Here the question is which of 8 crystals of space group Pmn2_1 that contain germanium reaches a minimum optical phonon frequency of 93.18 cm⁻¹ within 2.00 cm⁻¹, answered by calculating one candidate at a time with PET-OMat-S in UPET.

From earlier calculations, the bulk modulus is already known for every candidate. These values are collected below.

\begin{tabular}{lr}
\hline
candidate & bulk modulus (GPa) \\
\hline
VNiSiGe & 155 \\
Ni4SiGe3 & 140 \\
ZrPtGe2 & 114 \\
NiPdSiGe & 136 \\
HgGeB2C & 84 \\
Ru2SiGe & 195 \\
ZnGeB2C & 96 \\
CdGeB2C & 89 \\
\hline
\end{tabular}

In earlier results for crystals of space group Pmn2_1 that contain germanium, a higher bulk modulus usually came with a higher minimum optical phonon frequency. Candidates were selected with this in mind.

First in line is Ni4SiGe3, yielding 97.20 cm⁻¹. As the value is above the target, ZrPtGe2 is chosen next for its lower bulk modulus of 114 GPa, and it gives 58.18 cm⁻¹. A linear estimate from the last two results places the target near a bulk modulus of 137 GPa, so NiPdSiGe, at 136 GPa the closest among those left, is calculated next. It yields 94.40 cm⁻¹. Because this result lies within the tolerance, this crystal is the one sought, identified after three runs.